# Finding the biaxial strain in the (001) plane that gives YGaN2 (P-4m2) a set density

We look for the biaxial strain in the (001) plane that brings the density of YGaN2 (P-4m2) to 5.287 g/cm³, to within 0.010 g/cm³, with PBE calculations run in VASP 6.6.1. The available settings are -3, -2, -1 and 0 %, and no others.

The run at −1 % comes first and returns 5.222 g/cm³.

The value so far is too low. Since stretching a crystal usually lowers its density, the next setting is −2 %, which gives 5.267 g/cm³.

The target is still not reached after a step in the right direction, so the next run is at −3 %: 5.317 g/cm³.

Between the neighbouring settings −3 % and −2 % the result passes 5.287 g/cm³, yet both miss the tolerance. The nearer is −2 % at 5.267 g/cm³, and interpolating between them gives roughly −2.4 %.